## Crystals of space group P4/nmm: selection by Young's modulus

For 11 crystals of space group P4/nmm, the question is which one reaches a Young's modulus of 280 GPa within 8 GPa. One candidate after another is calculated with PBEsol, using the unnamed plane-wave code. The following table lists the volume per atom of each candidate, known from earlier calculations.

```
candidate   volume per atom (Å³)
ZnFe2Co4Si                 10.86
ThSbTe                     28.87
ThSbS                      24.12
LaCrSbO                    19.91
TaSiP                      14.81
ZrNbC2                     11.82
ThSbSe                     25.80
ZrPtGe2                    16.96
LaRuC                      18.81
V2Pd                       13.51
MoSiAs                     15.08
```

For crystals of space group P4/nmm, earlier results indicate that the Young's modulus is mostly lower where the volume per atom is larger. This trend guides the choice. First in line is LaRuC. Its calculated Young's modulus is 88 GPa. Too low a result leads to ZrNbC2, a candidate with a smaller volume per atom (11.82 Å³). The calculation gives 477 GPa. According to a linear estimate from the last two results, the target corresponds to a volume per atom of about 15.36 Å³. The nearest remaining candidate is MoSiAs, at 15.08 Å³, which yields 230 GPa. From a straight line through the two latest points, a volume per atom of about 14.42 Å³ is expected to meet the target. Next comes TaSiP, whose volume per atom of 14.81 Å³ is the closest available, with a result of 281 GPa. With this value inside the tolerance, the search is complete after four runs.